### Search among crystals of space group P-4m2 for a crystal with a given maximum zone-centre phonon frequency without LO shift

Calculations with MACE-MPA-0 in MACE 0.3.16 were run on one candidate at a time to find which of 15 crystals of space group P-4m2 had a maximum zone-centre phonon frequency without LO shift of 162.68 cm⁻¹, within 20.00 cm⁻¹.

For each candidate, mean nearest-neighbour distance was available from earlier calculations and is shown here.

| candidate | mean nearest-neighbour distance (Å) |
|---|---|
| Ca2PbP2 | 2.9654 |
| YTaO4 | 2.1350 |
| Nb2Co8CuMo | 2.4706 |
| MnCo4Ni3 | 2.4881 |
| ZrTa2GeO8 | 2.0693 |
| VWC2 | 1.9556 |
| Zr2GaBiTe2 | 2.9630 |
| ScZnAlC2 | 2.2256 |
| NbFeCo3Cu3 | 2.5446 |
| Mn2Co3Ni3 | 2.5123 |
| RbScZnN2 | 2.3177 |
| Hf2TiNbO8 | 2.0110 |
| La2ZnNiSb4 | 2.9527 |
| In4SbAsP2 | 2.6463 |
| Mn2Ni3Pd3 | 2.6207 |

Candidates were picked using a trend seen in earlier results for crystals of space group P-4m2, where those with a larger mean nearest-neighbour distance mostly showed a lower maximum zone-centre phonon frequency without LO shift.

The first candidate was NbFeCo3Cu3, with a maximum zone-centre phonon frequency without LO shift of 237.69 cm⁻¹. The value was too high. The search moved to a larger mean nearest-neighbour distance with In4SbAsP2 (2.6463 Å), which gave 296.44 cm⁻¹. With In4SbAsP2, the value went the wrong way despite the rule of thumb, so mean nearest-neighbour distance was not the only factor. The search was continued. Since the last result exceeded the target, La2ZnNiSb4 was tried next, as its mean nearest-neighbour distance of 2.9527 Å was larger. It gave 171.62 cm⁻¹. The tolerance was met with this crystal, and the search ended.